At which biaxial strain in the (001) plane does the elastic constant C12 of SnO2 (rutile) come to 182 GPa, within 1 GPa? Calculations with PBEsol in Quantum ESPRESSO answer this. Runs are available only at the following settings: -1.5, -1, -0.5 and 0 %.

The search starts at 0 %, which gives 163 GPa. The search started at one end of the range of settings. That first value was too low, so the search has to head the other way. Trying -0.5 % gives 172 GPa. A linear estimate from the last two runs points to about -1.06 %. The run is made at -1 %, the nearest available setting, and yields 181 GPa. This is close enough to 182 GPa, so no further runs are needed.